Among 12 crystals of space group Fm-3m, one with a density of 4.09 g/cm³ (tolerance 0.20 g/cm³) is sought. Candidates are calculated one after the other with r2SCAN in GPAW.

The following table lists the candidates together with their known mean atomic mass.

| candidate | mean atomic mass (u) |
|---|---|
| Na3TlF6 | 38.73 |
| K2CuPbBr6 | 82.84 |
| Cs2NaYF6 | 49.17 |
| K2NaYF6 | 30.41 |
| Rb2NaYF6 | 39.68 |
| La2TiAlSe6 | 82.65 |
| Ba2SnPbO6 | 69.66 |
| Ni3Sn | 73.70 |
| SrCaTi2O6 | 31.94 |
| HfTaIr6 | 189.09 |
| Li3Pb | 57.00 |
| Rb2InAgF6 | 50.76 |

Among crystals of space group Fm-3m, a higher mean atomic mass has mostly gone together with a higher density in earlier results. The search uses this as a guide. We start with La2TiAlSe6, which gives 5.70 g/cm³. To bring the value down, we go to a lower mean atomic mass. The candidate Ba2SnPbO6, at 69.66 u, gives 7.76 g/cm³. Contrary to the rule of thumb, Ba2SnPbO6 lies further from the target than before. So the mean atomic mass does not decide alone, and we go on. To bring the value down, we go to a lower mean atomic mass. The candidate Na3TlF6, at 38.73 u, gives 4.03 g/cm³. This is the crystal that was looked for, so the search ends here.